The question was at which strain along [001] under uniaxial stress the band gap of Al2Ga2AsP3 (Cm) came to 2.16 eV, within 0.01 eV. This was answered by TASK calculations in GPAW 26.7.0. The crystal structures had been relaxed with PBE before these calculations. The runs were limited to 0, +0.5, +1 and +1.5 %. No other settings were possible.

The series began at 0 %, with a result of 2.21 eV. The result of the first run, made at an end of the range of settings, was too high. That left only the settings on one side. +0.5 % was tried next and gave 2.19 eV. Right direction, too short a step. Continued to +1 %: 2.15 eV. This result was close enough to the target of 2.16 eV, within the tolerance, and the search was finished.